At what biaxial strain in the (001) plane does Ta (bcc) reach a volume per atom of 18.352 Å³, within 0.010 Å³? To find out, I run calculations with PBE in VASP. The calculations can be set up at -1, -0.5, 0, +0.5 and +1 %, and at no other settings.

The run at 0 % comes out at 18.285 Å³. The value so far is too low. Since stretching a crystal usually gives it more volume, the next run moves to +1 %, which gives 18.418 Å³.

The straight line through the two latest points crosses the target at roughly +0.50 %. At +0.5 %, the nearest setting, the value is 18.350 Å³. With this result inside the tolerance, the search is complete after three runs.